Objective: find the biaxial strain in the (001) plane at which the in-plane stress of Sb4Se3S3 (P2_1/m) reaches 0.37 GPa within 0.09 GPa. Each run is a PBE+D3(BJ) calculation in VASP 6.6.1. Runs are available only at the following settings: -1, -0.5, +0.5 and +1 %.

First run: setting +1 %, result 0.82 GPa. As more stretching needs more tensile stress, a value that is too high indicates on which side to continue. The next run uses -0.5 % and yields -0.44 GPa. A straight line through the two most recent results crosses the target at approximately +0.46 %. Calculated at +0.5 %: 0.42 GPa. The search is terminated: the tolerance is satisfied after three runs.